The task is to find, among 9 crystals that contain cadmium, a crystal whose effective electron mass is 0.189 mₑ to within 0.006 mₑ. The effective electron mass is computed with rSCAN in VASP 6.6.1, one crystal after another. Each crystal structure was first relaxed with PBEsol, and the calculations started from these geometries.

Before starting, it helps to collect what earlier calculations tell us about the minimum direct gap of each candidate:

```
candidate           minimum direct gap (eV)
Cd2SeS (R3m)                           1.16
Be2Cd4Se3S3 (P3m1)                     1.49
MgZn2Cd2Te5 (Imm2)                     1.64
CdCO3 (Pnma)                           2.89
Zn2CdTe2Se (I-4m2)                     1.34
Zn2In2CdO6 (R3m)                       0.80
MgCdSn2O6 (R3)                         2.45
Zn3Cd2Te5 (R3m)                        1.34
Mg2Cd4Se3S3 (P3m1)                     1.66
```

Among crystals that contain cadmium, a larger minimum direct gap has so far mostly gone with a larger effective electron mass. This guides the choice of the next candidate.

We start with CdCO3 and obtain 0.607 mₑ. The value exceeds the target, so Cd2SeS, with a smaller minimum direct gap of 1.16 eV, comes next and gives 0.121 mₑ. As the value falls short of the target, the next candidate is chosen with a larger minimum direct gap. This is Be2Cd4Se3S3 (1.49 eV), which yields 0.187 mₑ. The search ends here, since this is the crystal we wanted.